Using SIESTA with WC, we search for the biaxial strain in the (001) plane at which the minimum direct gap of BaZr2PbO6 (Amm2) comes to 3.148 eV within 0.010 eV. All calculations start from structures that had already been relaxed with PBEsol. The choice is restricted to the settings -2.4, -1.2, 0, +1.2 and +2.4 %, since runs are possible at these values only.

A first calculation at 0 % yields 3.245 eV. Since the result is too high and the direction is not yet known, a second run at -1.2 % is needed. It yields 3.302 eV. A linear estimate through the two most recent results points to about +2.0 %. At +2.4 %, the nearest setting available, we get 3.151 eV. This meets the tolerance, and the search ends here, having taken three runs in total.

The table below lists all of these runs in the order in which they were made.

| strain (%) | minimum direct gap (eV) |
|---|---|
| 0 | 3.245 |
| -1.2 | 3.302 |
| 2.4 | 3.151 |